The aim of this numerical experiment is to find the biaxial strain in the (11-20) plane at which the band gap of MnZn4S5 (P3m1) reaches 0.30 eV, within 0.01 eV, using PBEsol calculations in SIESTA. Before these calculations, the crystal structures had been relaxed with PBE. The setup permits computations at -2.4, -1.6, -0.8 and 0 %, and no further settings are included in the series.

The first run, at 0 %, gives 0.41 eV. The extreme setting used in the first run produced a value that was too high, which leaves only one side of the range open. The run with -1.6 % follows and gives 0.30 eV. This lies within the tolerance around the target of 0.30 eV, so the search ends here after two runs.